This section finds the biaxial strain in the (001) plane at which Ta2O5 (Pmm2) has a density of 8.452 g/cm³, within 0.020 g/cm³. The runs use LDA in VASP. Runs are available only at -1.6, -0.8, 0, +0.8 and +1.6 %.

At 0 %, the first run gives 8.626 g/cm³. So far the value is too high. It is known that stretching a crystal usually lowers its density. The search therefore moves to +0.8 %, which gives 8.532 g/cm³. A straight line through the last two runs reaches the target at about +1.48 %. The nearest setting available is +1.6 %. It gives 8.438 g/cm³. This result, 8.438 g/cm³ at +1.6 %, meets the target of 8.452 g/cm³. The search needed three runs.